## Screening crystals of space group P4/mmm by effective electron mass

We look for a crystal among 12 crystals of space group P4/mmm with an effective electron mass of 0.268 mₑ. A deviation of up to 0.008 mₑ is accepted. Each candidate is calculated separately with VASP at the PBE level. Earlier calculations give the band gap of each candidate. The table below lists them.

```
candidate    band gap (eV)
RbZr2BiO6             2.00
NaLiCl2               5.43
Sr2GaAgO4             1.38
KZr2BiO6              2.01
CsCaIBr2              4.12
NaZr2BiO6             1.85
CsZr2BiO6             1.97
Na2NbSbO6             0.79
SrLi4Te2Br2           2.30
RbYHf2O6              3.02
Mg2ZrTiO6             1.02
CsPbIBr2              1.56
```

Among crystals of space group P4/mmm, a larger band gap mostly goes with a larger effective electron mass. This comes from earlier results. It helps us pick the next candidate. For NaZr2BiO6, the first candidate, we get 0.423 mₑ. This is too high. So we pick a crystal with a smaller band gap: Na2NbSbO6, at 0.79 eV. It gives 0.245 mₑ. From a linear estimate, the target sits at a band gap of about 0.93 eV. Mg2ZrTiO6 (1.02 eV) is the closest candidate left. We get 0.269 mₑ. This crystal matches the target within the tolerance. The search is done.